The aim here is a band gap of 4.83 eV for MgZnBr4 (single layer), to within 0.05 eV, by adjusting the share of Br replaced by Cl. Each trial is a calculation with HSE03 in VASP. The crystal structures used here had been relaxed beforehand with a different method, PBEsol. The calculations can only be carried out at a fixed set of settings, namely 0, 12.5, 75 and 100 %.

The search opens at 0 %, with a result of 4.70 eV. The first run already used a setting at one end of the available range, and its result came out too low. That leaves only settings on one side to try, so the next run uses 12.5 %. It gives 4.82 eV. That result lies within the tolerance, and the search ends here, after two runs.